Which biaxial strain in the (001) plane gives SiGe (zinc blende) the strain normal to the plane we want?

Here the task is to tune the biaxial strain in the (001) plane until the strain normal to the plane of SiGe (zinc blende) is 1.1 %, within 0.1 %. The runs are done with PBEsol in VASP. In this exercise, calculations are limited to -1.5, -0.75, +0.75 and +1.5 %.

The first run, at -0.75 %, gives 0.6 %.

We move to -1.5 %, since the value so far is too low and a crystal that is stretched in a plane usually gets thinner across it. This run gives 1.1 %. That meets the target of 1.1 % within the tolerance, and the search ends.